The task is to find the strain along [100] under uniaxial stress at which Al3As2P (I-4m2) has a band gap of 1.27 eV, within 0.01 eV. For this, calculations are made with LDA in VASP. It should be kept in mind that runs are possible at 0, +0.75, +1.5 and +2.25 % and at no other settings.

To begin with, a calculation is made at 0 %. It gives 1.31 eV. The search was started at an extreme setting, and the result came out too high. Only one direction is left open. With +0.75 %, the next run yields 1.27 eV. This is within the tolerance, so the search is complete.